Finding the biaxial strain in the (001) plane that gives BiSb3Te5Se (R3m) a chosen mean nearest-neighbour distance

The task: find the biaxial strain in the (001) plane at which BiSb3Te5Se (R3m) has a mean nearest-neighbour distance of 3.0213 Å, to within 0.0010 Å. We compute with r2SCAN+D3(BJ) in VASP 6.6.1. Only -3, -2, -1 and 0 % are available as settings for the runs.

We start at -2 % and obtain 3.0020 Å.

The current result is too low. We use the fact that stretching a crystal usually moves its atoms apart and choose 0 % as the next setting. This run gives 3.0212 Å.

With this run the target 3.0213 Å is met within the tolerance. The search is complete after two runs.